This search looks for the biaxial strain in the (001) plane at which Ca2Mg2OF6 (Pmmn) reaches a band gap of 4.88 eV, within 0.01 eV. I ran the calculations with PBE+D3(BJ) in SIESTA 5.4.2. All structures used here had first been relaxed with PBEsol. In this setup, runs are possible only at -2, -1, 0, +1 and +2 %.

I began with a run at 0 %, which gave 4.77 eV.

With the value too low and only one run done, I chose -1 % as a probe. It gave 4.82 eV.

From a straight line through the last two runs I expected the target near -2.2 %. The run at -2 %, the nearest setting, gave 4.88 eV.

The result lies within the tolerance of the target, so no further runs are needed.